Determining the thickness of a film with (11-20) faces needed for a given net spin moment per atom of FeNi (WC type)

In this example we ask at which thickness of a film with (11-20) faces the net spin moment per atom of FeNi (WC type) reaches 1.768 μB, within 0.007 μB. We answer the question with calculations using PBEsol in VASP. Only the settings 3.7, 4.9, 6.2 and 7.4 Å are available for the calculations.

The first run, at 6.2 Å, gives 1.728 μB. The result falls short of the target. With only one point, the right direction is unknown, so a second calculation follows at 3.7 Å. It gives 1.837 μB.

The target lies between the results at 3.7 Å and 6.2 Å, so we next try 4.9 Å, which lies between them. It gives 1.766 μB. This lies within the tolerance, and we stop the search at this point.

The table below lists all the runs described above, in the order in which they were carried out.

```
thickness (Å)  net moment per atom (μB)
6.2                               1.728
3.7                               1.837
4.9                               1.766
```